GaSb (zinc blende): finding the share of Ga replaced by Al that gives the wanted Grüneisen parameter

Our target is a Grüneisen parameter of 0.47 for GaSb (zinc blende), within 0.02. We vary the share of Ga replaced by Al and calculate each setting with PET-OMAD-S in UPET. At present the workflow accepts just the settings 0, 25, 50, 75 and 100 %.

At 100 %, the first calculation yields 0.30.

Because the first run starts at the end of the available range and falls short of the target, the search continues only on the remaining side. Setting 75 % follows and yields 0.47.

This is within the tolerance, so the search ends.